Selecting from crystals of four elements by effective electron mass

Goal: among 8 crystals of four elements, a crystal with an effective electron mass of 0.401 mₑ (within 0.008 mₑ). Each candidate was run singly with LAK in VASP 6.6.1. Structures used here came from an earlier relaxation with r2SCAN.

The band gap of each candidate was already known from earlier calculations:

| candidate | structure | band gap (eV) |
|---|---|---|
| Si2GeSnO8 | P1 | 4.02 |
| HfSnPb2O6 | C2/m | 3.05 |
| LaLuAl2O6 | P4/mmm | 3.88 |
| Sc2AlGaAs4 | Amm2 | 1.09 |
| K2AuSbCl6 | Fm-3m | 0.57 |
| GaCuSi2O6 | R3 | 0.82 |
| Ca2TaInO6 | I4/m | 4.80 |
| BaSrSb2O6 | Cm | 1.37 |

For crystals of four elements, earlier results showed band gap and effective electron mass rising together: where the band gap was larger, the effective electron mass was mostly larger as well. The candidates were chosen accordingly. Started with Sc2AlGaAs4, which gave 0.430 mₑ. Too high, so a crystal with a smaller band gap was taken next: K2AuSbCl6 (band gap 0.57 eV). It gave 0.281 mₑ. A linear estimate gave a band gap of about 0.99 eV for the target. Among the remaining crystals, GaCuSi2O6 (0.82 eV) came nearest. It gave 0.376 mₑ. The search ended without a match. The results so far and the rule guiding the search indicated that the wanted crystal should have a band gap between 0.82 eV and 1.09 eV, but none of the untried candidates fell in that range. The closest result was that of GaCuSi2O6, at 0.376 mₑ.